Searching crystals of the WC type that contain silver for a chosen basal-plane product of resistivity and mean free path

Among 8 crystals of the WC type that contain silver, we looked for a crystal whose basal-plane product of resistivity and mean free path came to 7.59 ×10⁻¹⁶ Ω m², to within 0.10 ×10⁻¹⁶ Ω m², running r2SCAN in the unnamed plane-wave code for one candidate at a time.

Earlier calculations had already given us the volume per atom of all the candidates. They are listed here.

```
candidate  volume per atom (Å³)
LiAg                      16.26
AgPd                      15.98
CuAg                      14.58
GaAg                      16.99
InAg                      20.61
AgPt                      16.07
AgIr                      15.57
AgSb                      23.11
```

For crystals of the WC type that contain silver, earlier results suggested that when the volume per atom was larger, the basal-plane product of resistivity and mean free path was mostly larger too. That steered the choice.

1. The search began with GaAg, at 10.57 ×10⁻¹⁶ Ω m².
2. That was too high, so the next crystal had a smaller volume per atom. It was CuAg, with 14.58 Å³, and it gave 7.62 ×10⁻¹⁶ Ω m².

This was the crystal we wanted, so we stopped there.